At what biaxial strain in the (0001) plane does the in-plane stress of GaIn3N4 (P3m1) reach 5.0 GPa, within 0.5 GPa? Calculations with PBE in VASP answer this. The choice of settings is fixed. Calculations can be done at -2, -1, +1 and +2 %, and at no other values.

The search begins at -1 %, with a result of -2.6 GPa. Our value is too low. Because more stretching needs more tensile stress, the search moves toward +2 %. That run gives 4.7 GPa. It meets the tolerance. In total the search took two runs.